### Screening crystals of space group I4/mmm that contain zinc for a target maximum zone-centre phonon frequency without LO shift

Which of 10 crystals of space group I4/mmm that contain zinc has a maximum zone-centre phonon frequency without LO shift of 272 cm⁻¹, within 9 cm⁻¹? I calculate the maximum zone-centre phonon frequency without LO shift candidate by candidate with PET-OMat-S in UPET. Earlier calculations give the following mean nearest-neighbour distance for the candidates.

| candidate | mean nearest-neighbour distance (Å) |
|---|---|
| Zn6SnSe7 | 2.64 |
| Zn4SnSe5 | 2.65 |
| Ca2ZnP2 | 2.48 |
| LaMn4Zn8 | 2.59 |
| Mg2ZnAs2 | 2.49 |
| ZnIn2F4 | 2.30 |
| Zn4CBr4 | 2.51 |
| YZn4Al8 | 2.69 |
| LaMg2Zn2 | 2.83 |
| Zn2AlCo3 | 2.48 |

I guide the choice by a trend seen in earlier results for crystals of space group I4/mmm that contain zinc: those with a larger mean nearest-neighbour distance mostly have a lower maximum zone-centre phonon frequency without LO shift. My first calculation is for YZn4Al8. It gives 296 cm⁻¹. The value is above the target. I move to LaMg2Zn2, whose mean nearest-neighbour distance is larger (2.83 Å), and obtain 263 cm⁻¹. At 263 cm⁻¹, LaMg2Zn2 meets the target of 272 cm⁻¹. I needed two runs.